This section traces a search for the pressure at which the entropy at 298 K of AlCo (CsCl type) equals 19.9 J/(K·mol of atoms), within 0.1 J/(K·mol of atoms), based on PET-OMAD-S calculations performed in UPET 0.3.1. It should be kept in mind that the calculations were restricted to 0, 3, 6, 9 and 12 GPa.

Starting at 0 GPa, the result is 21.0 J/(K·mol of atoms).

With the extreme setting already giving too high a value, the search can only proceed in one direction. The next run therefore uses 6 GPa, and the value it gives is 19.9 J/(K·mol of atoms). With the result now inside the tolerance, the search ends. It required two runs in all.